Which of 14 crystals that contain boron has a volume per atom of 8.40 Å³, within 0.60 Å³? The volume per atom was calculated for one candidate at a time with PET-MAD-S 1.6 in UPET 0.3.1. For every candidate, the mean atomic mass is known beforehand and given below.

```json
[
  {"candidate": "Al3BC3", "structure": "P6_3/mmc", "mean atomic mass (u)": 18.26},
  {"candidate": "AlGa2BAs4", "structure": "Pm", "mean atomic mass (u)": 59.62},
  {"candidate": "GaB2P3", "structure": "I-4m2", "mean atomic mass (u)": 30.71},
  {"candidate": "GaCu2BS4", "structure": "I-4", "mean atomic mass (u)": 41.98},
  {"candidate": "Al3B5C", "structure": "Amm2", "mean atomic mass (u)": 16.33},
  {"candidate": "Na2AlBC2", "structure": "P-6m2", "mean atomic mass (u)": 17.97},
  {"candidate": "Al2BP3", "structure": "I-4m2", "mean atomic mass (u)": 26.28},
  {"candidate": "Ga4B2Sb5P", "structure": "P1", "mean atomic mass (u)": 78.36},
  {"candidate": "B5SbAsP3", "structure": "R3m", "mean atomic mass (u)": 34.37},
  {"candidate": "Ga2BSb3", "structure": "P3m1", "mean atomic mass (u)": 85.92},
  {"candidate": "FeNiB2", "structure": "Pmn2_1", "mean atomic mass (u)": 34.04},
  {"candidate": "Al7BP8", "structure": "R3m", "mean atomic mass (u)": 27.97},
  {"candidate": "Al2Ga3In2BP8", "structure": "Pm", "mean atomic mass (u)": 46.96},
  {"candidate": "Al5BN6", "structure": "P3m1", "mean atomic mass (u)": 19.15}
]
```

Among crystals that contain boron, a higher mean atomic mass has in earlier results mostly gone together with a larger volume per atom, and the search makes use of this.

The search begins with Al2BP3, which gives 17.43 Å³.

The next candidate is Al3B5C, selected for its lower mean atomic mass of 16.33 u, since the previous value was too high. Its result is 8.33 Å³.

This is the crystal that was looked for, and the search concludes after two runs.